# Finding a target density among crystals that contain copper

The question is which of 12 crystals that contain copper has a density of 10.2 g/cm³, within 0.2 g/cm³. We calculate the density one candidate at a time with PBEsol in the unnamed code. Each candidate's mean atomic mass is known beforehand and is listed here.

| candidate | structure | mean atomic mass (u) |
|---|---|---|
| CoCu2Au3Sn6 | P-3m1 | 124 |
| InCo2Cu | Cm | 74 |
| Al5Cu4Ag | Cm | 50 |
| Cu2AgSn | Pmn2_1 | 88 |
| CrCuTe2 | P4/mmm | 93 |
| CuPdSi4 | R-3m | 47 |
| CoCuSn2 | P-3m1 | 90 |
| CoCu4Ag2Rh | P4/nmm | 79 |
| AlTlCu2SeS3 | P1 | 67 |
| RbCuH2O2 | C2 | 31 |
| Sc4Zn2CuIr | R-3m | 71 |
| VCuHI2 | P2/m | 74 |

Earlier work on crystals that contain copper gives a useful rule of thumb: higher mean atomic mass, mostly higher density. That is what steers the next pick.

Starting with Cu2AgSn, we get a density of 9.6 g/cm³.

Since the value is too low, we try CrCuTe2, which has a higher mean atomic mass of 93 u. Result: 7.4 g/cm³.

Against the rule of thumb, CrCuTe2 ends up further from the target. Mean atomic mass is only part of the picture, so the search goes on. We fell short, so the next pick has a higher mean atomic mass. That is CoCu2Au3Sn6, with 124 u, giving 10.3 g/cm³.

The search is done, since this crystal is the match. Total: three runs.